The biaxial strain in the (001) plane at which Cu2AgSn (Pmn2_1) attains a given volume per atom

At what biaxial strain in the (001) plane does the volume per atom of Cu2AgSn (Pmn2_1) come to 15.25 Å³, within 0.01 Å³? This is settled by calculations with PBEsol in GPAW. No settings other than -1, -0.5, 0, +0.5 and +1 % were accessible to the calculations.

The search starts at 0 %, which gives 15.37 Å³. Since stretching a crystal usually gives it more volume and the present value is too high, -0.5 % is the natural next setting. It yields 15.30 Å³.

A straight line through the last two runs reaches the target at about -0.86 %. The nearest available setting, -1 %, gives 15.25 Å³. The result meets the target of 15.25 Å³ within the tolerance, so the search stops here.